### The pressure at which PbTiO3 (I4/mcm) reaches a target minimum direct gap

We look for the pressure at which the minimum direct gap of PbTiO3 (I4/mcm) reaches 2.97 eV within 0.01 eV, and answer this with GLLB-SC calculations in GPAW. For the structures, we rely on a prior relaxation with PBE. The available settings are 0, 4, 8, 12 and 16 GPa, and no others.

We start at 0 GPa and obtain 3.02 eV. A first result above the target at the outermost setting leaves only one direction open. The search therefore turns to 4 GPa and finds 2.97 eV. With this value inside the tolerance, no further run is needed.